So here's the problem: for KH (rock salt), what share of K replaced by Rb gives a volume per atom of 25.2 Å³, to within 0.2 Å³? We'll work it out with PBEsol calculations in VASP. The set of possible runs is limited to 0, 25, 50, 75 and 100 %.

Our first setting is 0 %, and it gives 22.0 Å³.
So the opening run was at the edge of the range, and it gave too low a value. There is no room to go further out, which means every remaining candidate is on one side. We take 25 % next and get 23.1 Å³.
A straight line through the last two results hits the target at roughly 73 %. The nearest setting to that is 75 %, which gives 25.1 Å³.
So the result falls within the tolerance, and the search is finished after three runs.